# Search among crystals that contain boron for a target effective electron mass

The question is which of 11 crystals that contain boron has an effective electron mass of 0.510 mₑ, within 0.020 mₑ. The effective electron mass is calculated with PBEsol in VASP 6.6.1, one candidate at a time.

Known values of the band gap from earlier calculations are listed for all candidates.

| candidate | structure | band gap (eV) |
|---|---|---|
| KZn2BO3F2 | R32 | 3.39 |
| ScInB2S6 | R-3 | 1.24 |
| YBO3 | cubic perovskite | 2.95 |
| NaMgBO3 | C2/c | 3.67 |
| Al3BP4 | Amm2 | 0.79 |
| B4P3N | Pmm2 | 0.50 |
| CsKB6H6 | F-43m | 4.52 |
| Al2B2PN3 | Fmm2 | 0.50 |
| Al3B2As2P3 | R3m | 0.31 |
| InBN2 | P-4m2 | 0.77 |
| Ga5B2N7 | R3m | 2.46 |

Guide for the search: earlier results for crystals that contain boron. In these, the effective electron mass is mostly larger where the band gap is larger.

1. The search starts with CsKB6H6. The calculated effective electron mass is 0.858 mₑ.
2. Since the value is too high, ScInB2S6 follows. Its band gap of 1.24 eV is smaller. The calculation gives 0.784 mₑ.
3. The last result is too high. A crystal with a smaller band gap is next. This is B4P3N, with a band gap of 0.50 eV. It gives 0.364 mₑ.
4. A straight line through the last two results puts the target at a band gap of about 0.76 eV. Among those left, InBN2 comes nearest, at 0.77 eV. It gives 0.157 mₑ.
5. The step to InBN2 went the wrong way. The band gap is therefore not the only factor. Since the value is too low, Al3BP4 follows. Its band gap of 0.79 eV is larger. The calculation gives 0.499 mₑ.

The tolerance is met. This crystal is the result of the search.